WMoSe2S2 (P-6m2): the biaxial strain in the (0001) plane that gives the wanted mean nearest-neighbour distance

At which biaxial strain in the (0001) plane does the mean nearest-neighbour distance of WMoSe2S2 (P-6m2) come to 2.490 Å, within 0.001 Å? This is determined with PBE+D3(BJ) in VASP. Calculations are available for 0, +1, +2 and +3 % only.

Starting at +2 %, a value of 2.483 Å is obtained. It is known that stretching a crystal usually moves its atoms apart. As the current value is too low, +3 % is run next and gives 2.490 Å. The target of 2.490 Å is met within the tolerance, and the search is stopped.